The target is a surface energy of 0.595 J/m², within 0.040 J/m². There are 15 films that contain tin to choose from. Candidates are calculated one by one, using PBEsol in GPAW.

The mean nearest-neighbour distance of every candidate is known from earlier calculations. Here they are.

```
candidate,crystal structure,film,mean nearest-neighbour distance (Å)
BaSn5(11-20),P6/mmm,5.3 Å,3.089
ZnSnN2(11-20),P3m1,6.8 Å,1.973
GaSn2Pb2(100),P2/c,6.1 Å,2.819
Cs2SnI6(111),Fm-3m,20.0 Å,3.122
AuPdSn2(11-20),P-3m1,6.2 Å,2.685
CdSn2As2(11-20),R-3m,8.1 Å,2.691
SnF2(001),P4_12_12,6.2 Å,2.129
SnSe(001),rock salt,17.8 Å,2.797
Sn2TeSe(11-20),R-3m,6.5 Å,2.921
Ge3SnTe4(010),Cm,6.3 Å,2.711
CuAgSnSe3(010),Cm,8.3 Å,2.447
SnS2(110),I-42d,7.8 Å,2.341
Sn3Te2Se(010),C2/m,13.1 Å,2.885
NiAuPdSn(11-20),P3m1,6.0 Å,2.505
Cs2SnBr6(111),Fm-3m,6.2 Å,2.857
```

For films that contain tin, earlier results link two properties. When the mean nearest-neighbour distance is larger, the surface energy is mostly lower. The search follows this trend. First comes Cs2SnBr6(111). Its result is 0.064 J/m². That is too low. So the next crystal should have a smaller mean nearest-neighbour distance. The choice is SnS2(110), with a mean nearest-neighbour distance of 2.341 Å. It gives 0.599 J/m². The value lies within the tolerance. The crystal we wanted has been found.